Search for the pressure that gives AlRu (CsCl type) a target Fermi velocity

The question is at which pressure the Fermi velocity of AlRu (CsCl type) reaches 5.56 ×10⁵ m/s, within 0.01 ×10⁵ m/s. Calculations with PBE in Quantum ESPRESSO answer it. Calculations can be performed at 0, 2.5, 5 and 7.5 GPa and at no other setting.

Run 1: 0 GPa. Result: 5.49 ×10⁵ m/s.

Step one took the extreme setting. The value came out too low. This leaves settings on a single side. 5 GPa is chosen next. The result is 5.64 ×10⁵ m/s.

By a straight line through the last two points, the target lies near 2.3 GPa. 2.5 GPa is the nearest setting available. It yields 5.57 ×10⁵ m/s.

This matches the target of 5.56 ×10⁵ m/s closely enough. The search ends.